The aim is to find, among 9 crystals with the cubic perovskite structure, one with a Young's modulus of 220.1 GPa ± 7.0 GPa. Candidates are calculated one by one with SevenNet-0 in SevenNet 0.13.0. The formation energy of each candidate is known from earlier calculations:

| candidate | formation energy (eV/atom) |
|---|---|
| CsMnH3 | 0.08 |
| RbMnH3 | 0.01 |
| CsGaCl3 | -1.47 |
| PbTiO3 | -2.32 |
| KMnH3 | -0.05 |
| LuCuO3 | -1.72 |
| CaRuO3 | -1.68 |
| TiGeO3 | -1.97 |
| CsTlBr3 | -1.24 |

Earlier results for crystals with the cubic perovskite structure show that those with a higher formation energy mostly have a lower Young's modulus. This guides the choice.

The first candidate is CsGaCl3. Its Young's modulus comes out at 35.2 GPa. Too low. Next is PbTiO3, whose formation energy is lower at -2.32 eV/atom. The result is 216.2 GPa. That is within the tolerance, so this crystal is the one sought. The search took two runs.